### A target ionisation energy among films with (11-20) faces

Which crystal, of 9 films with (11-20) faces, reaches an ionisation energy of 4.673 eV, within 0.080 eV? Candidates are calculated singly with PBEsol in VASP. Each candidate's band gap is already known from earlier calculations, as listed below.

```
candidate          crystal structure   film  band gap (eV)
MnTe(11-20)                 wurtzite  4.4 Å          0.338
MgTiIn2N4(11-20)               P-6m2  8.8 Å          0.397
PbSbAsO6(11-20)                 P312  7.7 Å          2.505
Na4TlBrCl4(11-20)               R-3m  4.1 Å          4.210
SrCaO2(11-20)                  P-6m2  6.8 Å          1.080
GaAgO2(11-20)                   R-3m  4.5 Å          0.911
Zn3Hg2SeS4(11-20)                R3m  7.9 Å          1.594
GaBN2(11-20)                    P3m1  5.7 Å          1.949
LuZnCuAs2(11-20)                P3m1  6.0 Å          0.200
```

The choice is guided by earlier results for films with (11-20) faces: where the band gap is larger, the ionisation energy is mostly higher as well.

For GaAgO2(11-20), the first candidate, the ionisation energy comes out as 5.341 eV. Above the target. LuZnCuAs2(11-20) has a smaller band gap, 0.200 eV, and gives 4.287 eV. The last two results, joined by a straight line, reach the target at a band gap of about 0.460 eV. Of those left, MgTiIn2N4(11-20) (0.397 eV) is closest. It gives 4.443 eV. After three runs, no match has been found. The results and the guiding rule place the band gap of the wanted crystal between 0.397 eV and 0.911 eV, but no untried candidate lies in that interval. The nearest value came from MgTiIn2N4(11-20): 4.443 eV.